The goal is the biaxial strain in the (0001) plane at which NbWTe2Se2 (P3m1) has a volume per atom of 24.016 Å³, to within 0.060 Å³. Runs use rev-vdW-DF2 in Quantum ESPRESSO 7.5. The calculations can be run at -1.6, -0.8, 0, +0.8 and +1.6 % and at no other settings.

The search begins at 0 %, with a result of 23.768 Å³.

The current result is too low, and stretching a crystal usually gives it more volume. The search therefore moves to +0.8 % and obtains 24.052 Å³.

That is close enough to the target of 24.016 Å³, and no further runs are needed.

The runs suggest, by interpolation, that exactly 24.016 Å³ lies at about +0.699 %.